The question here is at which biaxial strain in the (001) plane the volume per atom of SrTiO3 (cubic perovskite) reaches 12.219 Å³, within 0.040 Å³. We answer it with PBE calculations in VASP. Runs can be done at -4.5, -3, -1.5 and 0 %, but not at any setting in between or beyond.

The first run, at −3 %, gives 11.758 Å³.

The value we have is too low, and we know that stretching a crystal usually gives it more volume. That points us to −1.5 %. This run gives 11.996 Å³.

Drawing a straight line through the last two points puts the target near −0.1 %, so we run at 0 %, the closest setting available, and get 12.244 Å³.

That falls close enough to 12.219 Å³, and the search is done.

The runs discussed so far are summarised below in the order they were done.

<table>
<tr><th>strain (%)</th><th>volume per atom (Å³)</th></tr>
<tr><td>−3</td><td>11.758</td></tr>
<tr><td>−1.5</td><td>11.996</td></tr>
<tr><td>0</td><td>12.244</td></tr>
</table>